Searching crystals of space group P6_3mc for a given band gap

Consider 10 crystals of space group P6_3mc. Using r2SCAN in VASP, we calculate the band gap candidate by candidate until one reaches 1.30 eV within 0.07 eV. Before these calculations, the structures were relaxed with PBEsol, a different method. Before any calculation, the mean atomic mass of all candidates is known. It is listed below.

| candidate | mean atomic mass (u) |
|---|---|
| NdCuSn | 109 |
| CeHgSn | 153 |
| LaAuSn | 152 |
| HfSiC2 | 58 |
| HgTe | 164 |
| MgZn2O3 | 34 |
| LaAuPb | 181 |
| Al2InN3 | 35 |
| KMgSb | 62 |
| CdS | 72 |

For crystals of space group P6_3mc, earlier results indicate that mean atomic mass and band gap mostly run against each other. A higher mean atomic mass tends to mean a smaller value of band gap, and we let this steer the search.

1. We start with Al2InN3, for which the calculation gives 1.72 eV.
2. This is too high, so we turn to a crystal with a higher mean atomic mass: KMgSb, whose mean atomic mass is 62 u. It gives 1.01 eV.
3. The straight line through the two latest results meets the target at a mean atomic mass of about 51 u. Among the remaining crystals HfSiC2, with 58 u, is closest, and its result is 1.34 eV.

This is the crystal we were looking for, and it took three runs to find it.